The question to be answered is at which pressure the density of Al7GaN8 (Cm) reaches 3.618 g/cm³, within 0.007 g/cm³. It is answered by calculations with CHGNet 0.3.0 in the chgnet package. It is assumed that runs are possible at 0, 2.5, 5 and 7.5 GPa and at no other settings.

A starting value of 3.579 g/cm³ is obtained at 0 GPa. The next setting is fixed by the observation that pressure raises the density. As the present value is too low, the run is made at 5 GPa. It gives 3.664 g/cm³. If the last two points are joined by a straight line, the target is met at roughly 2.3 GPa. At 2.5 GPa, the nearest setting that can be used, the result is 3.619 g/cm³. The result agrees with the target within the tolerance, so the search is stopped after three runs.